Choice of pressure for a target lattice parameter c of Na3Y3Se5S (Cm)

We search for the pressure that brings the lattice parameter c of Na3Y3Se5S (Cm) to 7.357 Å, within 0.020 Å, using CHGNet 0.3.0 calculations in the chgnet package. Only the settings 0, 1, 2 and 4 GPa are accessible to the calculations.

At 1 GPa, the first run yields 7.241 Å. The current value is too low, and pressure usually shortens the lattice parameters. The search therefore moves to 0 GPa, which yields 7.361 Å. The result meets the target of 7.357 Å within tolerance, so the search stops here, after two runs. Exactly 7.357 Å corresponds, by interpolation, to about 0.03 GPa.